### Which of the crystals that contain chromium has the required maximum atomic spin moment

We look among 11 crystals that contain chromium for one with a maximum atomic spin moment of 3.06 μB, to within 0.05 μB. Each candidate is calculated separately with PBE in SIESTA. From earlier calculations, the volume per atom of each candidate is already known:

| candidate | structure | volume per atom (Å³) |
|---|---|---|
| Cr2CuO4 | I4_1/amd | 10.35 |
| TiCrO3 | R-3 | 10.17 |
| Cr2F5 | C2/c | 13.11 |
| CrIr3 | Cu3Au type | 13.89 |
| CrPdO2 | C2/m | 11.36 |
| NaCrTeS4 | P2/m | 24.21 |
| KCrS2 | R-3m | 20.65 |
| LaCrSb3 | Pbcm | 26.57 |
| Cr2CdS4 | spinel | 19.53 |
| MnCr2S4 | spinel | 18.49 |
| La2CrAlO6 | R-3 | 11.59 |

Among crystals that contain chromium, a larger volume per atom has mostly gone with a larger maximum atomic spin moment in earlier results, and this guides which candidate to try next. The first candidate is La2CrAlO6, and its maximum atomic spin moment comes out at 2.59 μB. Too low. We move to a crystal with a larger volume per atom, namely CrIr3 (13.89 Å³), which gives 1.81 μB. CrIr3 did not follow the rule of thumb and moved the result away from the target. We continue, keeping in mind that volume per atom is not the whole story. To bring the value up toward the target, we try a larger volume per atom. NaCrTeS4, at 24.21 Å³, gives 3.04 μB. That meets the requirement, and this crystal is the one the search was after. The search took three runs.